Searching crystals of space group Immm for a target mean nearest-neighbour distance

Which of 12 crystals of space group Immm has a mean nearest-neighbour distance of 1.865 Å, within 0.070 Å? To find out, we calculate the mean nearest-neighbour distance with PBE in GPAW 26.7.0 for one candidate after another.

Each candidate's mean atomic mass is known in advance and appears in the table below.

| candidate | mean atomic mass (u) |
|---|---|
| Ba3SrBi2 | 152.93 |
| SiGe3O8 | 31.16 |
| SiGeSn2O8 | 38.84 |
| ZnPb2Se3 | 119.45 |
| Ba3SrSb2 | 123.86 |
| Al2Cu | 39.17 |
| Ag2Pd | 107.39 |
| HfMoGe2 | 104.92 |
| TiTa2C3 | 74.30 |
| HfTa4C5 | 96.23 |
| CdPb2Se3 | 127.29 |
| Ta3NbSiC3 | 87.48 |

Earlier results for crystals of space group Immm show that those with a higher mean atomic mass mostly have a larger mean nearest-neighbour distance. This guides the choice of the next candidate.

1. The search begins with Al2Cu, and the result is 2.703 Å.
2. The value is too high, which points to a lower mean atomic mass. The next choice, SiGe3O8 at 31.16 u, yields 1.852 Å.

That matches the target of 1.865 Å, so this crystal is the one sought.